Among 10 films that contain strontium, one with an ionisation energy of 4.7 eV ± 0.2 eV is to be found. PBE0@PBE calculations in GPAW 26.7.0 are made for one candidate at a time. The calculations were done on structures that had previously been relaxed with PBE. Values of band gap, known for each candidate from previous calculations, are summarised in the following table.

```
candidate            crystal structure                     film  band gap (eV)
Sr2HfO4(010)                      Pbam                   10.3 Å          5.050
SrCO3(110)                        Pnma                    5.6 Å          5.999
Sr3Ca2PbCl12(11-20)                  –   8 Å, Ca at the surface          6.045
SrCa2Br2F4(110)                      –  10 Å, Br at the surface          6.213
SrCa2Cl2F4(110)                      –  10 Å, Cl at the surface          7.577
Sr3Hg2PbCl12(11-20)                  –   8 Å, Hg at the surface          4.266
SrMg2N2(11-20)                   P-3m1                    3.6 Å          2.116
SrS(110)                     rock salt                    8.6 Å          3.864
SrCaH4(100)                     Pmn2_1                    5.6 Å          4.890
SrZnPF(100)                     P4/nmm                    6.1 Å          2.211
```

Among films that contain strontium, a larger band gap has mostly been found together with a higher ionisation energy in earlier results. The choice of the next candidate was guided by this. SrCa2Cl2F4(110) is calculated first, and its ionisation energy comes out as 10.0 eV. The value lies above the target, and a candidate with a smaller band gap is taken: SrMg2N2(11-20) (2.116 eV), which gives 4.2 eV. Fitting a straight line to the last two results gives a band gap of about 2.587 eV. So SrZnPF(100) is next, at 2.211 eV. Its result is 4.7 eV. This crystal is therefore the one that was sought, and the search ends after three runs.